**Search over pressure for a target volume per atom in InAs (zinc blende)**

Which pressure gives InAs (zinc blende) a volume per atom of 26.99 Å³, within 0.08 Å³? Runs with r2SCAN+rVV10 in VASP are used to find it. Runs are available only at 0, 1, 2, 3 and 4 GPa.

The search starts at 0 GPa. The result is 28.18 Å³. So far the result is too high. Because pressure lowers the volume per atom, the search moved to 1 GPa. That run gave 27.74 Å³. A straight line through the last two runs reaches the target at about 2.7 GPa. The nearest available setting is 3 GPa. It gives 26.95 Å³. The target of 26.99 Å³ is reached within the tolerance. The search ends here after three runs.